Using PBE in VASP, I searched for the strain along the line at right angles to a shortest lattice vector under uniaxial stress that gives Sb2TeSe2 (single layer) an electron affinity of 4.90 eV, within 0.01 eV. Only the settings 0, +0.75, +1.5 and +2.25 % can be calculated here.

My first run is at 0 % and yields 4.78 eV. The first run uses the setting at one end of the range and gives a value that is too low. Only settings on one side remain, so +1.5 % comes next. It gives 4.86 eV. The last two runs, joined by a straight line, point to about +2.25 %. I take +2.25 % as the nearest setting and obtain 4.91 eV. That is close enough to the target of 4.90 eV, and the search ends here.